Here we search for the strain along [0001] under uniaxial stress that gives GaIn2P3 (P3m1) a mean nearest-neighbour distance of 2.443 Å, to within 0.001 Å. The calculations are done with PBEsol, using the unnamed plane-wave code. The settings available to us are limited to -0.75, 0, +0.75 and +1.5 %, so the search has to stay within these values.

To start, we run the calculation at 0 %. It gives 2.447 Å. The value so far is too high. We know that stretching a crystal usually moves its atoms apart, so the next setting should lie on the side this points to. We try -0.75 %, which gives 2.443 Å. We have reached 2.443 Å within the tolerance, and the search ends here.